This search looks for the pressure that gives Sn (diamond) an elastic constant C11 of 90 GPa, within 1 GPa. All runs use PBEsol in Quantum ESPRESSO. Only a fixed set of settings is available for runs, namely 0, 2, 4 and 6 GPa.

Our first run is at 2 GPa, with a result of 72 GPa. That falls short of the target. To see which way to go we need a second run, at 4 GPa, and it gives 81 GPa.

A linear estimate from the last two runs gives about 6.0 GPa. The nearest setting we can use is 6 GPa, and it gives 90 GPa. That lands within the tolerance, so we are done after three runs.